The question is which of 14 crystals of two elements has a bulk modulus of 68 GPa, within 8 GPa. The bulk modulus is calculated with PBEsol in the unnamed code, for one candidate at a time. The table below lists the volume per atom of each candidate. These values come from earlier calculations.

```
candidate,structure,volume per atom (Å³)
Al7Sn,P4/mmm,17.61
ThSi2,I4_1/amd,19.98
GeC7,P-43m,7.08
TiMo8,I4/mmm,15.30
ZrV2,cubic Laves,15.92
Si2Ge,Imma,20.87
Al7Ru,Cmmm,15.04
LaC2,I4/mmm,16.48
NbSi2,P6_422,14.38
VPt3,Cu3Au type,14.48
V5Ru,Cmmm,12.90
TiAl3,Cu3Au type,15.39
GaTe,I4/mcm,26.29
ThSi,Pnma,23.53
```

Among crystals of two elements, the volume per atom and the bulk modulus mostly move in opposite directions. So a larger volume per atom points to a lower bulk modulus. This guides the next choice.

1. TiAl3 is the first candidate. Its bulk modulus is 112 GPa.
2. The result is too high. The next candidate is LaC2, with a larger volume per atom of 16.48 Å³. It gives 102 GPa.
3. Since this is too high, Al7Sn is chosen next. Its volume per atom, 17.61 Å³, is larger. It gives 69 GPa.

This crystal fits. Three runs were made in all.